I want the pressure at which BaSrTi2O6 (Amm2) has a lattice parameter a of 7.7742 Å, to within 0.0040 Å. To find it, I run PET-OMAD-S calculations in UPET. For the calculations, I am limited to 0, 2, 4, 6 and 8 GPa.

I start at 0 GPa, which gives 7.8385 Å. With the value too high, I use the fact that pressure usually shortens the lattice parameters and pick 2 GPa next. This gives 7.8197 Å. A straight line through the last two runs reaches the target at about 6.8 GPa. The nearest available setting is 6 GPa, which gives 7.7764 Å. That is close enough to the target of 7.7742 Å, and I stop.